# Finding the biaxial strain in the (0001) plane that gives MoS2 (R3m) a chosen band gap

Here we search for the biaxial strain in the (0001) plane that brings the band gap of MoS2 (R3m) to 2.07 eV, to within 0.04 eV. Each trial is a calculation with non-SCC DFTB+LJ in DFTB+. The geometry of each crystal was taken from a previous relaxation, which used PBE+D3(BJ) as its method. Only -3, -2, -1 and 0 % are available as settings for the runs, and any answer must be chosen from among them.

We begin with a first run at 0 %, which gives 1.79 eV.

Since the first run sat at the edge of the available settings and its value was too low, all remaining candidates lie on one side. Of these, -2 % comes next, and it gives 2.38 eV.

If we draw a straight line through the two most recent results, it meets the target near -0.9 %. We therefore run at -1 %, the closest available setting, and get 2.08 eV.

That result is close enough to the target, 2.07 eV, and the search ends after three runs.

The following table sums up each run discussed so far, starting with the earliest.

```
strain (%)  band gap (eV)
0                    1.79
-2                   2.38
-1                   2.08
```